### Determination of the biaxial strain in the (001) plane giving a set in-plane stress for AsTe (rock salt)

Question: at which biaxial strain in the (001) plane does the in-plane stress of AsTe (rock salt) reach -0.7 GPa, within 0.2 GPa? Answered by calculations with SevenNet-l3i5 in SevenNet. Runs can be made only at -1, -0.5, +0.5 and +1 %.

Starting at +0.5 %: 0.8 GPa. It is known that more stretching needs more tensile stress. With the value too high, the search moves to -0.5 %, which gives -0.8 GPa.

That meets the target of -0.7 GPa within the tolerance, so no further run is needed. Exact value -0.7 GPa: at about -0.437 %, by interpolation between runs.